The target is a lattice parameter b of 9.05 Å for CdHg3Te3S (Pmm2), to within 0.01 Å. Runs with MACE-MPA-0 in MACE 0.3.16 at different values of the share of Hg replaced by Mg are used to locate it. Only the settings 0, 33.3, 66.7 and 100 % were available for the runs.

We begin at 66.7 %, which yields 9.16 Å. That result is too high. To see which direction lowers it, a second run is made at 0 %, giving 9.24 Å. Moving the other way, to 100 %, gives 9.06 Å. The search is therefore complete after three runs.